Determination of the biaxial strain in the (10-10) plane at which MgZn3O4 (P3m1) attains a target density

The biaxial strain in the (10-10) plane at which the density of MgZn3O4 (P3m1) reaches 4.89 g/cm³, within 0.01 g/cm³, was sought by calculations at the MACE-MPA-0+D3(BJ) level with MACE. No runs can be carried out except at -2.25, -1.5, -0.75 and 0 %.

The starting point was -0.75 %, for which 4.92 g/cm³ was found. So far the result is too high. It is known that stretching a crystal usually lowers its density. Accordingly, 0 % is chosen as the next setting, and 4.89 g/cm³ is obtained. The target of 4.89 g/cm³ is thus met within the tolerance, and the search is ended after two runs.